Question: what shear strain between [001] and [110] gives CoSi2 (fluorite) a mean nearest-neighbour distance of 2.301 Å, within 0.001 Å? The runs below use PBE as implemented in the unnamed plane-wave code. I can run calculations only at the following settings: 0, +1.5, +3 and +4.5 %.

Starting at 0 %, I get 2.321 Å. My first run used the setting at one end of the range, and its result came out too high. That leaves only settings on one side, so I ran +1.5 % next, which gives 2.314 Å.

A linear estimate from the two latest runs gives about +4.3 %. The closest setting I can use is +4.5 %. It gives 2.301 Å. It matches the target of 2.301 Å within the tolerance. Search complete.